At what pressure would the lattice parameter b of Si2N2O (Cmc2_1) reach 5.156 Å, within 0.020 Å? Calculations with PET-OMAD-S in UPET 0.3.1 were used to find out. Only a fixed set of settings was available for the simulations: 0, 4, 8 and 16 GPa.

Starting at 8 GPa, the calculation returned 5.331 Å. With the current value too high, the search drew on a basic fact: pressure usually shortens the lattice parameters. Following it, the next run was made at 16 GPa and gave 5.144 Å. With that, the target of 5.156 Å was met, and the search stopped.